The aim is to find the pressure at which Li2V3MnO8 (R3m) has a volume per atom of 10.70 Å³, to within 0.04 Å³. Calculations use SevenNet-l3i5 in SevenNet 0.13.0. The setting can take the values 0, 2, 4 and 8 GPa, and runs at intermediate settings are not possible.

The first run, at 0 GPa, gives 10.88 Å³. Setting 4 GPa is tried next and gives 10.49 Å³. The choice follows from the last result being too high, since pressure lowers the volume per atom.

A straight line through the last two runs reaches the target at about 1.8 GPa. The nearest available setting is 2 GPa, which gives 10.68 Å³. This is within the tolerance, so the search stops here.

Below, the runs described above are listed in the sequence in which they were made.

| pressure (GPa) | volume per atom (Å³) |
|---|---|
| 0 | 10.88 |
| 4 | 10.49 |
| 2 | 10.68 |